### Screening films with (11-20) faces for a target surface energy

Among 10 films with (11-20) faces, a crystal with a surface energy of 1.8 J/m², within 0.1 J/m², is sought. The candidates are calculated individually with PBE in VASP. Earlier calculations provide the mean nearest-neighbour distance for every candidate, as given in the following table.

\begin{tabular}{lrrr}
\hline
candidate & crystal structure & film & mean nearest-neighbour distance (Å) \\
\hline
ZrMoN2(11-20) & P-6m2 & 7.5 Å & 2.110 \\
Hf2SN2(11-20) & P6\_3/mmc & 7.2 Å & 2.173 \\
NaCaLaI6(11-20) & P312 & 11.9 Å & 3.098 \\
In5Sb2As2P(11-20) & R3m & 4.5 Å & 2.655 \\
SrPbTe2(11-20) & R-3m & 9.4 Å & 3.123 \\
ZrHfSe4(11-20) & R-3m & 5.0 Å & 2.634 \\
Ta2SeC(11-20) & P-6m2 & 7.9 Å & 2.272 \\
CuAgBr2(11-20) & P3m1 & 6.3 Å & 2.471 \\
TaSiC2(11-20) & P3m1 & 8.0 Å & 1.916 \\
Ni2Ru2SiGe(11-20) & P3m1 & 8.2 Å & 2.435 \\
\hline
\end{tabular}

In earlier results for films with (11-20) faces, the mean nearest-neighbour distance and the surface energy mostly move in opposite directions, so that a larger mean nearest-neighbour distance tends to accompany a lower surface energy. This informs the choice of candidate.

Calculation begins with NaCaLaI6(11-20), which gives 0.2 J/m².

The result is too low, so a crystal with a smaller mean nearest-neighbour distance is taken next: Ta2SeC(11-20), with a mean nearest-neighbour distance of 2.272 Å. It gives 1.6 J/m².

A linear estimate places the target at a mean nearest-neighbour distance of about 2.154 Å. The closest remaining choice, Hf2SN2(11-20) with 2.173 Å, returns 1.4 J/m².

Hf2SN2(11-20) does not follow the expected trend: its result lies further from the target. This shows that mean nearest-neighbour distance is not all that counts. The search continues. Since the value falls short of the target, the next candidate has a smaller mean nearest-neighbour distance. This is TaSiC2(11-20) (1.916 Å), which yields 1.8 J/m².

This crystal therefore meets the requirement, and the search concludes after four runs.